## ScAlN2 (R-3m): finding the biaxial strain in the (0001) plane for a given volume per atom

The volume per atom of ScAlN2 (R-3m) is to be brought to 9.61 Å³, within 0.02 Å³, by choosing the biaxial strain in the (0001) plane. Each run is a CHGNet 0.3.0+D3(BJ) calculation in the chgnet package. We may carry out runs at -1, 0, +1 and +2 % and at no intermediate or additional settings.

The first run, at +2 %, gives 9.87 Å³.

The value so far is too high. Since stretching a crystal usually gives it more volume, the next setting to try is 0 %, which gives 9.61 Å³.

This meets the target: at 0 % the value is 9.61 Å³, against 9.61 Å³, after two runs.